Calculations with LDA in VASP are used to identify which of 9 crystals that contain scandium reaches a formation energy of −1.758 eV/atom, within 0.100 eV/atom. The candidates are treated one at a time. Previous calculations have established the mean nearest-neighbour distance of all the candidates, which are summarised in the table below.

| candidate | mean nearest-neighbour distance (Å) |
|---|---|
| CuScO2 (R-3m) | 1.870 |
| ScGa3O6 (R3) | 1.930 |
| Ca2ScTaO6 (Fm-3m) | 2.127 |
| MgSc4CdS8 (F-43m) | 2.472 |
| YScTa2O8 (P2) | 1.953 |
| ScInSe2 (I4/mcm) | 2.745 |
| Sc3In2N5 (I4/mmm) | 2.219 |
| Sc2HfFe (P4/mmm) | 2.722 |
| Sc8Al4Cu3Ag (Pm-3m) | 2.822 |

For crystals that contain scandium, earlier work suggests a general tendency: where the mean nearest-neighbour distance is larger, the formation energy is mostly higher as well. The search makes use of this. Calculated first, YScTa2O8 has a formation energy of −3.612 eV/atom. Since the value is too low, the next candidate should have a larger mean nearest-neighbour distance. MgSc4CdS8, with 2.472 Å, gives −1.808 eV/atom. The result identifies this crystal as the one sought, which concludes the search.